Search over biaxial strain in the (001) plane for the volume per atom of AlGa4AsP4 (Imm2)

Calculations with PET-OMat-S in UPET determine the biaxial strain in the (001) plane at which the volume per atom of AlGa4AsP4 (Imm2) comes to 21.01 Å³, within 0.04 Å³. The available settings are limited to -1.6, -0.8, 0, +0.8 and +1.6 %.

The search starts at 0 %, which gives 21.40 Å³. So far the value was too high. The next setting, -1.6 %, lies on the side indicated by the fact that stretching a crystal usually gives it more volume. Its result was 21.01 Å³. This meets the target of 21.01 Å³ within the tolerance, and the search stops after two runs.